Calculations with PBE, run in CP2K, are used to find the pressure at which GeO2 (rutile) has a minimum direct gap of 1.089 eV to within 0.020 eV. Calculations are restricted to 0, 1.5, 3 and 6 GPa, with no values in between.

A first run at 0 GPa yields 0.923 eV.

The search began at one end of the range, where the value came out too low. Moving to the only side left, 3 GPa gives 1.082 eV.

This is within the tolerance, so the search ends.